Sought: the strain along [110] under uniaxial stress that gives Ta2NbCo9 (P4/mmm) a transverse strain of −0.18 %, within 0.04 %. All runs were made with PBE in GPAW. No settings other than -1.5, -0.75, +0.75 and +1.5 % were considered in the calculations.

First, a run at −0.75 % is performed, giving 0.19 %. The next run used +0.75 %, which gave −0.19 %. This setting was chosen on the side indicated by physics, since a crystal that is stretched in one direction usually shrinks across it and the preceding value was too high. This value lies within the tolerance, so the search was concluded after two runs. From an interpolation between the runs, exactly −0.18 % is expected at about +0.711 %.